We have 13 crystals that contain titanium. We want one with a formation energy of -0.426 eV/atom, give or take 0.100 eV/atom. Each candidate is calculated separately with SevenNet-0 in SevenNet 0.13.0.

Here is a table of the mean nearest-neighbour distance for all candidates. The values come from earlier calculations.

| candidate | structure | mean nearest-neighbour distance (Å) |
|---|---|---|
| TiSiGe | C2/c | 2.603 |
| Hf2TiC3 | I4/mmm | 2.239 |
| HfTiAsC | P4/mmm | 2.444 |
| Ti5Cr2N7 | C2/m | 2.043 |
| TiSiO4 | I-4 | 1.662 |
| TiSi5N8 | Pm | 1.753 |
| TiMoCN | Cm | 2.036 |
| La2ScTiO6 | P4/mmm | 2.146 |
| ZrTiSi2 | Pmc2_1 | 2.539 |
| Zr2TiN3 | P2_1/m | 2.213 |
| HfTiPb2O6 | P4/mmm | 2.167 |
| ZrTiVN3 | I4mm | 2.080 |
| TiCoGe | P-62m | 2.464 |

For crystals that contain titanium, a larger mean nearest-neighbour distance mostly goes with a higher formation energy. Earlier results show this. It helps us pick the next candidate.

The first candidate is TiSiO4. Its formation energy comes out as -2.960 eV/atom. This result is too low. So we pick a crystal with a larger mean nearest-neighbour distance. We choose HfTiAsC, whose mean nearest-neighbour distance is 2.444 Å. It gives -0.399 eV/atom. The target is reached with HfTiAsC. Its calculated value is -0.399 eV/atom. We used two runs in total.